Calculations with PBE+D3(BJ) in VASP serve to determine the pressure at which PtSe2 (CdI2 type) reaches a density of 10.17 g/cm³, within 0.01 g/cm³. The accessible settings are limited to 0, 0.5, 1, 1.5 and 2 GPa, and no intermediate values can be run.

The first run, at 1 GPa, gives 10.03 g/cm³. So far the result is too low, and pressure raises the density. This points to 2 GPa as the next setting, which yields 10.17 g/cm³. This meets the target of 10.17 g/cm³ within the tolerance, and no further runs are needed after two runs.